Out of 11 crystals of space group P-6m2, I looked for one with a formation energy of -0.4542 eV/atom, within 0.0700 eV/atom. Each candidate was calculated in turn using PBE in VASP 6.6.1.

The following table lists the known mean atomic mass of each candidate.

| candidate | mean atomic mass (u) |
|---|---|
| HoNi3Rh3Si4 | 69.28 |
| NiAuSn2 | 123.27 |
| HfTi5N6 | 41.82 |
| Cr2SbP | 64.18 |
| K3ICl2 | 52.52 |
| YCo4Si | 58.79 |
| BaCaMn2O6 | 38.33 |
| Fe2SeS | 55.68 |
| Co5Cu3 | 60.66 |
| Al6CoPt | 51.99 |
| NbWB4 | 53.33 |

Previous results indicate that, for crystals of space group P-6m2, those with a higher mean atomic mass tend to have a higher formation energy as well. I used this to select the candidates.

I began with Co5Cu3, which gives 0.0415 eV/atom. The value is above the target, so the next candidate has a lower mean atomic mass. This is HfTi5N6 (41.82 u), which gives -1.6210 eV/atom. Based on a straight line through the last two results, the mean atomic mass needed is about 55.04 u. The closest remaining candidate is Fe2SeS (55.68 u), giving -0.1183 eV/atom. The last two results give a linear estimate of about 52.58 u for the mean atomic mass. Among those left, K3ICl2 comes nearest at 52.52 u, and its result is -1.7967 eV/atom. Since the result is too low, I moved to NbWB4, whose mean atomic mass is higher at 53.33 u, and this gives -0.5008 eV/atom. As this falls within the tolerance, this crystal is the one sought, and no further crystals were examined.